This search looks among 12 crystals of space group I4_1/a for one with a lattice parameter a of 6.59 Å, within 0.07 Å. Candidates are calculated one by one with PBEsol in GPAW 26.7.0.

The table below gives the mean atomic mass of each candidate, which is already known.

| candidate | mean atomic mass (u) |
|---|---|
| AgO | 62 |
| ZrHfS4 | 66 |
| CaAu2O4 | 71 |
| BaTeO4 | 55 |
| SrWS4 | 67 |
| CaSeO4 | 31 |
| BaMoSe4 | 92 |
| LiAlH4 | 6 |
| GeSnO4 | 43 |
| ZrSnO4 | 46 |
| HfSnO4 | 60 |
| In4Cu | 105 |

Earlier results for crystals of space group I4_1/a show a trend. Those with a higher mean atomic mass mostly have a larger lattice parameter a. We use this to guide the choice.

1. ZrHfS4 is the first candidate. It gives 6.16 Å.
2. This is too low, so the next candidate has a higher mean atomic mass: CaAu2O4, with 71 u. It gives 6.00 Å.
3. Against the rule of thumb, CaAu2O4 gives a value further from the target. The mean atomic mass does not tell the whole story. We continue. Since the value is too low, we move to a higher mean atomic mass. The candidate is BaMoSe4 (92 u), which gives 6.57 Å.

This crystal is the one we looked for. The search ends here.